The aim is to find the biaxial strain in the (001) plane at which the mean nearest-neighbour distance of Fe3CoB4 (Pm) reaches 1.9347 Å, within 0.0020 Å. This is determined by calculations with PBE in VASP 6.6.1. Calculations are available only at the following settings: -2.25, -1.5, -0.75 and 0 %.

The first run, at −1.5 %, gives 1.9416 Å.

With the value too high, the relation that stretching a crystal usually moves its atoms apart determines the side on which to continue. The run at −2.25 % returns 1.9309 Å.

No available setting reproduces 1.9347 Å within the tolerance. The neighbouring settings −2.25 % and −1.5 % bracket the target, and the better of them, −2.25 %, gives 1.9309 Å. A straight line through both results reaches the target at approximately −1.98 %.